# Choosing a crystal with a set density from a group of crystals that contain germanium

Among 12 crystals that contain germanium, the aim was to find one with a density of 3.954 g/cm³, within 0.200 g/cm³. Each candidate was calculated separately with PBE in VASP.

For all candidates, the mean atomic mass was already available, as shown in the table.

| candidate | mean atomic mass (u) |
|---|---|
| GeSbTe3 (R3m) | 115 |
| GeSn3O4 (P4mm) | 62 |
| GeSnTe3 (R3c) | 115 |
| Ge4N (P4mm) | 61 |
| TaW2Ge3 (P-4m2) | 128 |
| HfGe3 (Cu3Au type) | 99 |
| PdGe4 (P6/mmm) | 79 |
| GeB4P (P6/mmm) | 24 |
| GeSn2O2 (P6mm) | 68 |
| GeN (rock salt) | 43 |
| CsGe2S2 (Pmc2_1) | 68 |
| ZrNbGe2 (P6mm) | 82 |

Earlier results showed a trend for crystals that contain germanium: those with a higher mean atomic mass mostly had a higher density. This guided which candidate was tried.

The search began with GeSnTe3. Its density came out as 5.817 g/cm³.

This was too high, so a crystal with a lower mean atomic mass was chosen next: ZrNbGe2, whose mean atomic mass was 82 u. It gave 5.690 g/cm³.

To bring the value down, a candidate with a lower mean atomic mass was needed. The choice was Ge4N, at 61 u, and its result was 5.514 g/cm³.

The value was too high. The next candidate therefore had a lower mean atomic mass: GeN, with 43 u, which gave 6.360 g/cm³.

With GeN, the value moved away from the target instead of toward it. This showed that the mean atomic mass alone did not decide the result, and the search was continued. Because the result was too high, the search turned to a lower mean atomic mass. GeB4P, with a mean atomic mass of 24 u, gave 4.032 g/cm³.

This was the crystal that was being looked for, so the search ended.